# Finding a crystal with the wanted density among crystals of three elements

Among 12 crystals of three elements, we want one whose density comes to 4.528 g/cm³, within 0.200 g/cm³. Calculations run one candidate at a time with PET-OMat-S in UPET.

Below is the mean atomic mass for all candidates, known before the search starts.

| candidate | mean atomic mass (u) |
|---|---|
| FeRh2Sn (Heusler) | 95.1 |
| MnFeNi (Cm) | 56.5 |
| Hf3NbN4 (R-3m) | 85.6 |
| Fe2Co7Ni (P3m1) | 58.3 |
| AlB3As4 (Amm2) | 44.9 |
| Fe4CoPd5 (P4/mmm) | 81.4 |
| TaNbGa6 (Cmme) | 86.5 |
| Zr3TaSi8 (C222) | 56.6 |
| V3CrTe6 (R-3) | 97.0 |
| CaBrCl (P2/m) | 51.8 |
| TiCuRu2 (P4/mmm) | 78.4 |
| Co5Ag6Ir (P3m1) | 94.5 |

Among crystals of three elements, a higher mean atomic mass has mostly gone with a higher density in earlier results. We use that to guide the choice.

Our first calculation is for Fe2Co7Ni and gives 8.976 g/cm³.

The value lies above the target, and AlB3As4, whose mean atomic mass of 44.9 u is lower, is tried next. The result is 4.545 g/cm³.

This is the crystal we were looking for, so the search stops here.